At which pressure does the density of InAuSeS (R3m) reach 8.422 g/cm³, within 0.030 g/cm³? I answer this with PBE calculations in VASP 6.6.1. The workflow only runs at a fixed set of settings, so I can choose among 0, 2, 4 and 6 GPa and no other values.

My first run is at 0 GPa and gives 8.193 g/cm³.

At this point the result was too low. It is known that pressure raises the density, so the next run used 4 GPa and gave 8.599 g/cm³.

A straight line through the last two runs reaches the target at about 2.3 GPa. The nearest available setting is 2 GPa, which gives 8.406 g/cm³.

With that, the target is met and no further runs are needed.